This entry finds the strain along [100] under uniaxial stress at which the transverse strain of Ba2RuSnO6 (P4/mmm) reaches −0.439 %, within 0.050 %. Calculations with PBE in CP2K 2026.2 supply each value. Only the settings -2, -1, +1 and +2 % are available for this search.

A first run at −1 % returns 0.236 %. The current value is too high. It is known that a crystal that is stretched in one direction usually shrinks across it. This points the search to +2 %, and the run there gives −0.432 %. The search stops at +2 %, which gives −0.432 % and so meets the target. It needed two runs.